The aim was to find the thickness of a film with (100) faces at which the minimum direct gap of Al2O3 (C2/m) reached 4.41 eV, within 0.01 eV. This was determined by calculations with PBE+D3(BJ) in CP2K. Before these calculations, the structures were relaxed with PBEsol. The calculations were restricted to 5.7, 11.5, 17.2 and 22.9 Å, and no other settings were available.

The first run, at 22.9 Å, gave 4.71 eV. Because the opening run sat at an extreme of the range and its result exceeded the target, the search continued from the one side left open. Setting 11.5 Å was tried next and yielded 4.65 eV. Continuing in the same direction, the next calculation was carried out at 5.7 Å and gave 4.41 eV. This value satisfied the tolerance set for the target, and the search finished after three runs in total.